**Selecting among aluminium vacancies a crystal with a chosen defect formation energy**

We wish to identify which of 14 aluminium vacancies comes within 0.400 eV of a defect formation energy of 3.901 eV. Each candidate is calculated separately in VASP with LDA. We start from earlier calculations, which provide the outward shift of the neighbours of each candidate. The following table summarizes them.

```
candidate	crystal structure	defect	mean outward shift of neighbours (Å)
Al3InN4	Pm-3m	Al vacancy, cell of 31 atoms	0.18
AlAg	WC type	Al vacancy, cell of 35 atoms	-0.04
AlGaSbAs	Pm	Al vacancy (next to 3 As and 1 Sb), cell of 31 atoms	-0.23
ScAlInN3	P3m1	Al vacancy, cell of 23 atoms	0.14
NbAlRu2	P4/mmm	Al vacancy, cell of 31 atoms	0.01
Al5BP2N4	P3m1	Al vacancy (site 3 of 5), cell of 35 atoms	-0.15
Al3Sb2As	Imm2	Al vacancy (next to 2 As and 2 Sb), cell of 29 atoms	-0.26
AlB3As2P2	R3m	Al vacancy, cell of 31 atoms	-0.28
AlAs	wurtzite	Al vacancy, cell of 47 atoms	-0.27
Al4AsP3	Amm2	Al vacancy (next to 4 P), −1.2% biaxial strain in the (001) plane, cell of 31 atoms	-0.13
AlCo2Pb2	P-3m1	Al vacancy, cell of 29 atoms	-0.09
ScAlO3	R-3	Al vacancy, cell of 39 atoms	0.22
AlRu3	Fm-3m	Al vacancy, cell of 31 atoms	-0.02
Mg2NbAlO6	R3	Al vacancy, cell of 39 atoms	0.23
```

To choose among the candidates, we can draw on earlier results for aluminium vacancies. In these, crystals with a larger outward shift of the neighbours mostly have a higher defect formation energy.

1. A first calculation is made for the Al vacancy in ScAlO3. The result is 13.035 eV.
2. The result exceeds the target. Following the rule of thumb, we move to a smaller outward shift of the neighbours and calculate the Al vacancy in AlGaSbAs, whose outward shift of the neighbours is -0.23 Å. The result is 2.854 eV.
3. If we draw a straight line through the last two results, we expect the target near an outward shift of the neighbours of -0.18 Å. The closest remaining crystal is the Al vacancy in Al5BP2N4 (-0.15 Å), which yields 1.823 eV.
4. This is a step in the wrong direction, although the rule of thumb suggested otherwise. The outward shift of the neighbours is clearly not all that counts, as the case of the Al vacancy in Al5BP2N4 shows. We are below the target, so we look for a larger outward shift of the neighbours. The choice falls on the Al vacancy in AlRu3, with -0.02 Å, which gives 2.982 eV.
5. A straight line through the last two results places the target at an outward shift of the neighbours of about 0.08 Å. Of the remaining candidates, the Al vacancy in ScAlInN3 comes nearest, with 0.14 Å, and it gives 7.845 eV.
6. Assuming a straight line through the two most recent points, the target should correspond to an outward shift of the neighbours of about 0.01 Å. We therefore calculate the Al vacancy in NbAlRu2, whose outward shift of the neighbours of 0.01 Å is closest, and obtain 3.667 eV.

This crystal therefore meets the target of 3.901 eV, and the search is complete. It took six runs.